This search looks for the biaxial strain in the (0001) plane that brings the density of ZrAs (P6_3/mmc) to 6.924 g/cm³, with a tolerance of 0.010 g/cm³, using WC calculations run in GPAW. The calculations are restricted to the following settings: -1, 0, +1 and +2 %.

Starting at +1 %, we obtain 6.848 g/cm³. With the value too low, the choice of the next setting follows from the fact that stretching a crystal usually lowers its density. Accordingly, -1 % is tried next, and it yields 6.995 g/cm³.

From a straight line through the latest two values, the target falls at roughly 0.0 %. Running the nearest setting, 0 %, gives 6.921 g/cm³. This is within the tolerance, and the search ends with three runs in total.